Target: a mean nearest-neighbour distance of 2.009 Å (within 0.002 Å) for CuSnO2 (single layer). The biaxial strain in its plane is varied and each setting is calculated with PET-OMAD-S in UPET 0.3.1. The entries for this crystal cover 0, +0.75, +1.5 and +2.25 % and no other settings.

The first run, at 0 %, gives 2.000 Å. The value so far is too low. Since stretching a crystal usually moves its atoms apart, the next run uses +1.5 %, which gives 2.020 Å.

By linear estimate from the last two runs, the target lies near +0.67 %. The run at +0.75 %, the closest setting available, gives 2.010 Å. This value is close enough to 2.009 Å, so no further runs are needed. Total: three runs.

Below is a list of all runs, in the order in which they were made.

| strain (%) | mean nearest-neighbour distance (Å) |
|---|---|
| 0 | 2.000 |
| 1.5 | 2.020 |
| 0.75 | 2.010 |